Which of 8 crystals of space group R-3c has a band gap of 2.9 eV, to within 0.1 eV? To answer this, the band gap is calculated for one candidate at a time, with optB88-vdW in VASP 6.6.1. All structures had first been relaxed with r2SCAN, and the calculations were then done on them.

As a guide, the table below shows the mean atomic mass of each candidate, known beforehand.

```
candidate,mean atomic mass (u)
Ga2O3,37.49
GaBO3,25.71
AlBO3,17.16
Al2O3,20.39
InBO3,34.73
ScBO3,20.75
YScO3,36.37
LaFeO3,48.55
```

For crystals of space group R-3c, previous results indicate that the band gap is mostly smaller where the mean atomic mass is higher. The search makes use of this when choosing the next crystal.

We start with ScBO3. Its band gap is 4.2 eV. That is too high, so the next candidate is a crystal with a higher mean atomic mass: GaBO3, whose mean atomic mass is 25.71 u. It gives 4.4 eV. With GaBO3 the value moved in the wrong direction, which shows that mean atomic mass does not decide everything. The search continues. Since the value exceeds the target, the next candidate should have a higher mean atomic mass. This is YScO3, at 36.37 u, which yields 3.8 eV. The result is above the target. We therefore move to a higher mean atomic mass and take Ga2O3 (37.49 u), which gives 2.9 eV. The result fits the target, so this is the crystal in question. In all, four runs were made.